**Selecting a crystal by minimum direct gap among crystals that contain lead**

This search looks among 13 crystals that contain lead for a minimum direct gap of 1.9 eV, within 0.1 eV, calculating one candidate at a time with TPSS in VASP.

Each candidate's volume per atom, known from earlier calculations, is given in the following table.

```
candidate          structure  volume per atom (Å³)
PbSe               rock salt                  29.8
MgPbS2                 P-4m2                  29.1
BaSn2PbO6               Pmm2                  14.1
ZrIn2PbO6                R32                  13.7
BaPbPBr                 Pmm2                  46.2
Hf2TiPb3O9                Pm                  13.7
Cs2PbO3               Cmc2_1                  23.4
CdPbS2                  R-3m                  23.5
PbTiO3      cubic perovskite                  12.2
Ca2HfPbO6             P4/mmm                  14.4
PbS                rock salt                  26.7
PbTiO3                  P4mm                  12.5
PbTe               rock salt                  34.9
```

In earlier results for crystals that contain lead, crystals with a larger volume per atom mostly show a smaller minimum direct gap, and the candidates are chosen accordingly.

First, Hf2TiPb3O9 is calculated, giving 2.5 eV. Since the result is too high, CdPbS2 is chosen for its larger volume per atom (23.5 Å³). It gives 1.2 eV. Drawing a straight line through the last two results points to a volume per atom of about 18.2 Å³. Ca2HfPbO6, with 14.4 Å³, is nearest among those left and gives 1.6 eV. Too low. Next comes BaSn2PbO6, whose volume per atom is smaller at 14.1 Å³, and it gives 1.9 eV. This matches the target of 1.9 eV within the tolerance, and after four runs the crystal sought has been found.